**Searching among crystals that contain cadmium for a given formation energy**

The search concerns 14 crystals that contain cadmium, and the goal is a formation energy of -0.71 eV/atom, within 0.08 eV/atom. With r2SCAN in VASP, the candidates are calculated one at a time.

Earlier calculations give the mean nearest-neighbour distance of each candidate, as listed in the following table.

```json
[
  {"candidate": "MgCdSi4Sn2O12", "structure": "C2", "mean nearest-neighbour distance (Å)": 1.740},
  {"candidate": "ZnCdTe2", "structure": "R3m", "mean nearest-neighbour distance (Å)": 2.697},
  {"candidate": "Cd2Pb3Te5", "structure": "C2/m", "mean nearest-neighbour distance (Å)": 3.068},
  {"candidate": "TiCdN2", "structure": "P3m1", "mean nearest-neighbour distance (Å)": 2.095},
  {"candidate": "CdSiO3", "structure": "R-3c", "mean nearest-neighbour distance (Å)": 1.901},
  {"candidate": "Al2CdSO3", "structure": "R-3m", "mean nearest-neighbour distance (Å)": 2.054},
  {"candidate": "MgCdO2", "structure": "P4/nmm", "mean nearest-neighbour distance (Å)": 2.114},
  {"candidate": "MgZnCdO3", "structure": "Cmc2_1", "mean nearest-neighbour distance (Å)": 2.007},
  {"candidate": "Cd3SnTe2Se2", "structure": "Pmmm", "mean nearest-neighbour distance (Å)": 2.962},
  {"candidate": "Cd5TeSeS3", "structure": "Imm2", "mean nearest-neighbour distance (Å)": 2.607},
  {"candidate": "CdSiPb", "structure": "P6_3/mmc", "mean nearest-neighbour distance (Å)": 2.964},
  {"candidate": "Cd2Pb2Te3Se", "structure": "Pmmm", "mean nearest-neighbour distance (Å)": 3.061},
  {"candidate": "RbCd6Au4", "structure": "P-6m2", "mean nearest-neighbour distance (Å)": 2.880},
  {"candidate": "CdTe", "structure": "wurtzite", "mean nearest-neighbour distance (Å)": 2.840}
]
```

Within crystals that contain cadmium, earlier results show the formation energy mostly rising as the mean nearest-neighbour distance does, so that a larger mean nearest-neighbour distance points to a higher formation energy. This guides the selection.

We begin with MgCdSi4Sn2O12, which gives -2.50 eV/atom. Since the value falls short of the target, the search moves to ZnCdTe2, whose mean nearest-neighbour distance of 2.697 Å is larger. Its result is -0.54 eV/atom. According to a straight line through the two most recent results, the target corresponds to a mean nearest-neighbour distance of about 2.614 Å. Of the crystals not yet calculated, Cd5TeSeS3, with 2.607 Å, lies nearest, and it gives -0.72 eV/atom. With this result inside the tolerance, the search among the crystals stops here.